Among 9 crystals of space group P3m1 that contain carbon, a crystal with a minimum direct gap of 0.794 eV is sought, within a tolerance of 0.070 eV. Each candidate is calculated in turn, with PBE in the unnamed plane-wave code.

For each candidate, the mean nearest-neighbour distance is available from earlier work and is summarised here.

```
candidate  mean nearest-neighbour distance (Å)
Si4SnC5                                 1.9090
Si5SnC6                                 1.9083
SiC7                                    1.5828
HfSi3C4                                 1.9322
ZrZnSeC                                 2.1945
ZrSi3C4                                 1.9355
MgZrSeC                                 2.2151
TiSi5C6                                 1.9084
Zr2Si3C5                                1.9712
```

Among crystals of space group P3m1 that contain carbon, a larger mean nearest-neighbour distance has in earlier results mostly gone with a smaller minimum direct gap, and the selection is made accordingly.

First, SiC7 was calculated, giving 3.325 eV.

The result exceeds the target. The next candidate is therefore ZrZnSeC, whose mean nearest-neighbour distance is larger at 2.1945 Å. Its result was 0.838 eV.

This identifies the crystal in question, and no further candidates were examined.